## Finding a wanted volume per atom among crystals of space group Pnma

The question is which of 12 crystals of space group Pnma has a volume per atom of 7.16 Å³, within 0.80 Å³. I calculated the volume per atom for one candidate at a time, with PET-MAD-S 1.6 in UPET 0.3.1.

Each candidate's mean atomic mass is already available. I list them below.

```
candidate	mean atomic mass (u)
CaCO3	20.02
TiNiGe	59.73
CoB	34.87
SrZnO2	46.25
Ca2In	64.99
ZrNiGe	74.18
SrSi2	47.93
MoSiGe	65.55
CaHfTe3	120.27
HfNiGe	103.27
LaScO3	46.37
NaTaO3	50.39
```

Earlier results for crystals of space group Pnma show that those with a higher mean atomic mass mostly have a larger volume per atom. I used that to choose among the candidates.

I started with TiNiGe, which gives 13.76 Å³. Too high, so I picked CoB, whose mean atomic mass is lower at 34.87 u. Its result is 7.53 Å³. So this is the crystal that meets 7.16 Å³.